The target is an ionisation energy of 5.4 eV, within 0.1 eV, among 12 films that contain selenium. Each candidate is calculated in turn with HSE06, using VASP 6.6.1. The geometries used here come from an earlier relaxation with PBE.

The table lists the band gap for each candidate, known from earlier calculations.

| candidate | crystal structure | film | band gap (eV) |
|---|---|---|---|
| ZnSe(11-20) | wurtzite | 10.1 Å | 2.97 |
| Pb5Te4Se(100) | C2/m | 19.8 Å | 1.23 |
| Li3PSe4(100) | I-42m | 11.9 Å | 2.32 |
| HgSe(110) | zinc blende | 20.0 Å | 0.51 |
| Sn3Te2Se(11-20) | P-3m1 | 4.5 Å | 1.47 |
| Si2SeC2O7(010) | – | 8 Å, Se at the surface | 3.58 |
| PbSe(110) | rock salt | 13.2 Å | 1.50 |
| Sc2Se3(010) | Pnma | 5.7 Å | 2.23 |
| Ca2TeSe(11-20) | R-3m | 4.4 Å | 3.13 |
| GeSnTeSe(11-20) | R3m | 10.6 Å | 0.89 |
| Ge3TeSeS(010) | Cm | 4.0 Å | 1.63 |
| Ge5Te3SeS(010) | Cm | 4.1 Å | 1.44 |

In earlier results for films that contain selenium, crystals whose band gap is larger mostly had a higher ionisation energy. The search follows this rule within the family.

The search opens with ZnSe(11-20), whose ionisation energy comes out as 6.5 eV.

Since the result exceeds the target, Pb5Te4Se(100) follows, its band gap being smaller at 1.23 eV. The result is 5.2 eV.

Linear estimate: a band gap near 1.50 eV. The closest remaining candidate is PbSe(110), at 1.50 eV, with a result of 5.1 eV.

With PbSe(110), the result moves the wrong way, which shows that band gap alone does not decide the outcome. With the result too low, Sc2Se3(010) is chosen for its larger band gap of 2.23 eV. It returns 6.4 eV.

A straight line through the last two results puts the target at a band gap of about 1.67 eV. Of the remaining candidates, Ge3TeSeS(010) comes nearest (1.63 eV) and gives 5.4 eV.

Here the crystal that was looked for is found, and no further candidates are needed.